The task is to find the biaxial strain in the (001) plane at which Sc4GeSnTe8 (C222) has a density of 5.46 g/cm³, to within 0.01 g/cm³. Each run uses PBE in GPAW. Runs can only be done at 0, +1, +2 and +3 %. Nothing in between is available.

The first run, at +2 %, gives 5.32 g/cm³. The value so far is too low. Since stretching a crystal usually lowers its density, the next run moves to +1 %, which gives 5.39 g/cm³. Joining the last two results by a straight line gives about 0.0 % for the target. At 0 %, the nearest setting, the result is 5.46 g/cm³. That is close enough to the target of 5.46 g/cm³, so the search stops here after three runs.